Calculations with PBEsol in VASP 6.6.1 were run on 11 crystals of space group P4/mmm that contain oxygen, one at a time, to find one whose density reached 5.66 g/cm³ within 0.20 g/cm³. The mean atomic mass of each candidate was already known:

```json
[
  {"candidate": "BaHf3O6", "mean atomic mass (u)": 76.9},
  {"candidate": "YSc2AlO6", "mean atomic mass (u)": 30.2},
  {"candidate": "SrTiSnPbO6", "mean atomic mass (u)": 55.7},
  {"candidate": "NaLaTa2O6", "mean atomic mass (u)": 62.0},
  {"candidate": "BaFe2PbO6", "mean atomic mass (u)": 55.2},
  {"candidate": "KHf2InO6", "mean atomic mass (u)": 60.7},
  {"candidate": "ZrTiPb2O6", "mean atomic mass (u)": 64.9},
  {"candidate": "La2Ti2TeO5", "mean atomic mass (u)": 58.1},
  {"candidate": "MgSc2ZrO6", "mean atomic mass (u)": 30.1},
  {"candidate": "Sr2HfRuO6", "mean atomic mass (u)": 55.1},
  {"candidate": "Rb2Zr2O5", "mean atomic mass (u)": 48.2}
]
```

The next candidate was chosen using earlier results for crystals of space group P4/mmm that contain oxygen, in which a higher mean atomic mass mostly came with a higher density.

1. First candidate: NaLaTa2O6. Its density came out as 8.05 g/cm³.
2. Since the value was too high, the next candidate needed a lower mean atomic mass. Rb2Zr2O5, at 48.2 u, was run and gave 4.86 g/cm³.
3. From a straight line through the last two points, the target lay at a mean atomic mass of about 51.7 u. Sr2HfRuO6, at 55.1 u, was the closest match left, and it gave 7.12 g/cm³.

The search ended without a match. The results so far and the rule guiding the search indicated that the wanted crystal should have a mean atomic mass between 48.2 u and 55.1 u, but none of the untried candidates fell in that range. The closest result was that of Rb2Zr2O5, at 4.86 g/cm³.